The question here was which of the 11 films that contain mercury reaches a work function of 2.8 eV to within 0.1 eV. I used PBE in the unnamed code and calculated the candidates one after the other. For each candidate, the mean nearest-neighbour distance is known from earlier calculations, as shown in the following table.

| candidate | crystal structure | film | mean nearest-neighbour distance (Å) |
|---|---|---|---|
| Ti2AlHg(110) | – | 8 Å, Hg at the surface | 2.825 |
| Ba4CdHgSn2(10-10) | R-3m | 8.7 Å | 3.518 |
| FeHgPt2(110) | P4/mmm | 4.1 Å | 2.667 |
| ZnHgPd2(101) | – | 9 Å, Hg at the surface | 2.642 |
| SrAg2Hg(001) | Cmcm | 7.5 Å | 2.937 |
| TiCo2Hg(110) | Heusler | 6.4 Å | 2.469 |
| Au9HgSn2(100) | C2 | 4.4 Å | 2.734 |
| GaHg2PtPb2(11-20) | R-3m | 9.5 Å | 2.861 |
| Sr3Hg2(100) | P4/mbm | 9.1 Å | 3.333 |
| NaHg2(10-10) | P6/mmm | 13.4 Å | 3.144 |
| MgHgS2(110) | P4/mmm | 8.1 Å | 2.644 |

Among films that contain mercury, a larger mean nearest-neighbour distance mostly goes with a smaller work function, according to earlier results. This helped me decide which candidate to try.

I began the search with GaHg2PtPb2(11-20) and obtained 4.1 eV. The value was too high. I therefore picked Sr3Hg2(100), with a larger mean nearest-neighbour distance of 3.333 Å, and got 2.8 eV. So this is the crystal I was searching for, and I stopped at this point.